At which pressure does the lattice parameter c of Al4CuRh (Cmmm) reach 4.2510 Å, within 0.0200 Å? We answer this with PBE calculations in VASP. Keep in mind that runs exist for 0, 5, 10 and 15 GPa only.

The first run, at 15 GPa, gives 4.0907 Å. The current value is too low. We know that pressure usually shortens the lattice parameters. That points to 5 GPa as the next setting, and it gives 4.2062 Å.

Fitting a straight line through the last two runs gives about 1.1 GPa for the target. The next run is therefore at 0 GPa, the nearest available setting, and gives 4.2813 Å. No setting reaches the target. The neighbouring settings 0 GPa and 5 GPa give results on either side of 4.2510 Å, but neither is within the tolerance. The closest is 0 GPa, with 4.2813 Å. A straight line between the two results reaches 4.2510 Å at about 2.0 GPa.